# Minimum direct gap across films with (100) faces that contain arsenic and choice of a crystal with the wanted value

Among 8 films with (100) faces that contain arsenic, one with a minimum direct gap of 0.9 eV to within 0.1 eV was sought. Candidates were calculated one at a time with PBE in GPAW 26.7.0.

For reference, the table below lists the mean nearest-neighbour distance of all candidates, taken from earlier calculations.

| candidate | crystal structure | film | mean nearest-neighbour distance (Å) |
|---|---|---|---|
| As2Te3(100) | C2/m | 20.9 Å | 2.741 |
| LiBeAs(100) | P4/nmm | 7.5 Å | 2.357 |
| In2AsP(100) | Pmn2_1 | 6.4 Å | 2.587 |
| GaIn2SbAs2(100) | Imm2 | 8.8 Å | 2.585 |
| GaInSbAs(100) | Pmm2 | 19.7 Å | 2.634 |
| Al2GaAs3(100) | Imm2 | 4.1 Å | 2.423 |
| ZnAs(100) | Pbca | 8.6 Å | 2.456 |
| AlGa2SbAs2(100) | Imm2 | 8.4 Å | 2.514 |

Earlier results for films with (100) faces that contain arsenic show that those with a larger mean nearest-neighbour distance mostly have a smaller minimum direct gap. This trend guided the choice of candidates.

The first candidate is Al2GaAs3(100), with a calculated minimum direct gap of 1.9 eV. As the value is above the target, GaInSbAs(100) is chosen next for its larger mean nearest-neighbour distance of 2.634 Å, and it gives 0.2 eV. From a straight line through the two most recent results, the target corresponds to a mean nearest-neighbour distance of roughly 2.547 Å. The nearest remaining candidate, AlGa2SbAs2(100) (2.514 Å), gives 0.7 eV. The linear estimate based on the last two results is a mean nearest-neighbour distance of about 2.466 Å. Of the candidates not yet calculated, ZnAs(100) (2.456 Å) lies nearest and yields 0.9 eV. This matches 0.9 eV within the tolerance, and the search ends with this crystal.